The question for this part of the work was which of 12 films that contain selenium reaches an ionisation energy of 5.702 eV, within 0.060 eV. We answered it with r2SCAN calculations in VASP, one candidate after another.

For each of the candidates, the band gap is available from previous calculations, as shown below.

```
candidate,crystal structure,film,band gap (eV)
HfSe2(001),P2_1/c,13.2 Å,1.296
BaSe(001),rock salt,10.0 Å,2.404
Pb6Te5Se(10-10),P-3m1,7.8 Å,0.832
CdSe(10-10),wurtzite,7.5 Å,1.731
AlCdAsSe(11-20),R3m,4.1 Å,2.579
Cu2SiSe3(010),Cc,11.6 Å,0.485
Cd2SeS(11-20),R-3m,7.8 Å,0.541
Cd3SeS2(110),Cmc2_1,12.6 Å,1.957
NaCuSe(100),P4/nmm,6.0 Å,0.683
Cd4Te2SeS(11-20),R3m,11.0 Å,1.579
Zn2CdSeS2(100),I-4m2,5.9 Å,2.265
SnPbTeSe(11-20),R3m,6.6 Å,0.650
```

Among films that contain selenium, a larger band gap has generally gone together with a higher ionisation energy in earlier results, so the search was steered accordingly.

1. For Cd3SeS2(110), the first candidate, the ionisation energy turned out to be 6.253 eV.
2. Since the value lay above the target, the next candidate was HfSe2(001), which has a smaller band gap of 1.296 eV, and its calculation returned 5.629 eV.
3. Following a straight line through the previous two results, we looked for a band gap near 1.373 eV. The best match left was Cd4Te2SeS(11-20), with 1.579 eV, and it gave 5.666 eV.

The target of 5.702 eV is therefore met by Cd4Te2SeS(11-20), with a value of 5.666 eV, and three runs were needed to find it.